### Finding the biaxial strain in the (010) plane that gives Cd4SiGeO8 (P2/m) a chosen minimum direct gap

At which biaxial strain in the (010) plane does Cd4SiGeO8 (P2/m) reach a minimum direct gap of 0.72 eV, within 0.02 eV? We answer this with PBEsol calculations in Quantum ESPRESSO 7.5. The available settings are 0, +0.8, +1.6 and +2.4 %, and runs are limited to these.

A first run at 0 % returns 0.81 eV. Because the first run already sat at one end of the range and came out too high, the search can only move to one side. With +0.8 %, the result is 0.71 eV. Since this falls within the tolerance, no further run is needed.